# Screening crystals of space group C2 that contain selenium by band gap

Among 8 crystals of space group C2 that contain selenium, we look for one with a band gap of 0.52 eV within 0.02 eV. LDA calculations in GPAW handle one candidate after the other. The calculations start from structures already relaxed with PBE.

The table below lists the mean atomic mass of each candidate, which is already known.

| candidate | mean atomic mass (u) |
|---|---|
| CoCu2SnSe4 | 77.58 |
| Te5Se | 119.50 |
| Al2Cu2TeSe3 | 68.20 |
| Ga2Ag2SeS3 | 66.29 |
| ZrSnSe2S2 | 72.00 |
| CsCrP2Se7 | 72.70 |
| Pb6Te3Se2S | 151.33 |
| In2CdTe2Se2 | 107.88 |

Among crystals of space group C2 that contain selenium, a higher mean atomic mass mostly goes with a smaller band gap, according to earlier results. The search uses this to pick candidates. The first candidate is Pb6Te3Se2S, with a band gap of 0.44 eV. Too low, so we choose Te5Se, whose mean atomic mass is lower at 119.50 u. Its result is 0.19 eV. With Te5Se, the value moves away from the target, which shows that the mean atomic mass is not the only factor at work. To raise the value, the next candidate is CoCu2SnSe4, with a lower mean atomic mass of 77.58 u. It gives 0.00 eV. Against the rule of thumb, CoCu2SnSe4 lands further from the target. The mean atomic mass alone does not decide the outcome. To raise the value, the next candidate is Ga2Ag2SeS3, with a lower mean atomic mass of 66.29 u. It gives 0.53 eV. With this result inside the tolerance, the search is complete.